We seek, among 10 crystals of space group Cm that contain phosphorus, a crystal with a band gap of 1.7 eV. A deviation of 0.1 eV is accepted. Each candidate is calculated separately with PBEsol, using ABINIT 10.8.3. The formation energy of each candidate is known from earlier calculations. The values are listed below.

| candidate | formation energy (eV/atom) |
|---|---|
| In3AsP2 | -0.1933 |
| Ga6AsP5 | -0.3890 |
| Al3AsP2 | -0.5222 |
| In4SbAs2P | -0.1429 |
| AlGaIn2As3P | -0.2788 |
| B3AsP2 | -0.2867 |
| Ga6PN5 | -0.4444 |
| Ga3AsP2 | -0.3617 |
| Al2GaSbP2 | -0.3386 |
| Al2Ga3InP6 | -0.4182 |

Earlier results suggest a rule that holds for crystals of space group Cm that contain phosphorus. Where the formation energy is higher, the band gap is mostly smaller. We follow this rule in choosing candidates.

A first calculation, for Al2GaSbP2, gives a band gap of 0.7 eV. The result lies below the target. We therefore turn to a crystal with a lower formation energy: Al3AsP2, at -0.5222 eV/atom. Its value is 1.7 eV. With this result the target is met. The search ends here.